To find the biaxial strain in the (0001) plane at which Sb2TeSe2 (R-3m) has a volume per atom of 28.40 Å³ (within 0.05 Å³), I ran a series of r2SCAN+rVV10 calculations in VASP. Runs are possible at -2, -1, 0, +1 and +2 % and at no other settings.

At 0 %, the calculation gives 28.93 Å³. Because stretching a crystal usually gives it more volume, and the current value is too high, the appropriate next step is -1 %. The run there gives 28.67 Å³.

Linearly, the target would be reached at about -2.0 %. The nearest setting available is -2 %, and it yields 28.40 Å³. The search ends here, with 28.40 Å³ at -2 %, after three runs.